At which pressure does the volume per atom of Nb2VSi5Ge (I4mm) come to 13.418 Å³, to within 0.030 Å³? Calculations with LDA in VASP are used to find out. Runs are limited to 0, 3, 6 and 9 GPa.

The first run, at 6 GPa, gives 13.589 Å³. The current result is too high. Since pressure lowers the volume per atom, the next run uses 9 GPa, on the side this indicates. It gives 13.398 Å³. This is within the tolerance, and the search ends.